**Screening films with (11-20) faces for a crystal with a given surface energy**

Target: a surface energy of 1.333 J/m², with a tolerance of 0.090 J/m². Candidates: 11 films with (11-20) faces. Each is calculated in turn with PBE in the unnamed plane-wave code. From earlier calculations, the mean nearest-neighbour distance of each candidate is already known:

\begin{tabular}{lrrr}
\hline
candidate & crystal structure & film & mean nearest-neighbour distance (Å) \\
\hline
CdHgS2(11-20) & P3m1 & 8.4 Å & 2.509 \\
Si5Pb3(11-20) & R3m & 10.7 Å & 2.527 \\
K2PtC2(11-20) & P-3m1 & 7.8 Å & 2.047 \\
CoPtSi4(11-20) & R-3m & 5.9 Å & 2.312 \\
TiTa2NbC4(11-20) & R3m & 4.7 Å & 2.153 \\
HfWN2(11-20) & P-6m2 & 5.9 Å & 2.097 \\
Y2O3(11-20) & P-3m1 & 11.0 Å & 2.204 \\
BeCdTeSe(11-20) & P3m1 & 12.5 Å & 2.372 \\
GeSnTeSe(11-20) & R3m & 6.4 Å & 2.664 \\
GePb3C2(11-20) & P3m1 & 4.0 Å & 2.321 \\
ZnCdTeSe(11-20) & R3m & 6.6 Å & 2.536 \\
\hline
\end{tabular}

Earlier results for films with (11-20) faces show that those with a larger mean nearest-neighbour distance mostly have a lower surface energy. We use this to guide the choice. We start with TiTa2NbC4(11-20). Its surface energy comes out as 3.447 J/m². That result is too high, so a crystal with a larger mean nearest-neighbour distance comes next: ZnCdTeSe(11-20), whose mean nearest-neighbour distance is 2.536 Å. It gives 0.270 J/m². The linear estimate from the last two results points to a mean nearest-neighbour distance near 2.408 Å. The nearest remaining crystal is BeCdTeSe(11-20) (2.372 Å), which gives 0.204 J/m². Contrary to the rule of thumb, BeCdTeSe(11-20) takes us further from the target. The mean nearest-neighbour distance is clearly not the only factor, and we continue. Because the result is too low, Y2O3(11-20) is calculated next. Its mean nearest-neighbour distance of 2.204 Å is smaller, and it yields 1.381 J/m². The value is within the tolerance, so the search ends with this crystal after four runs.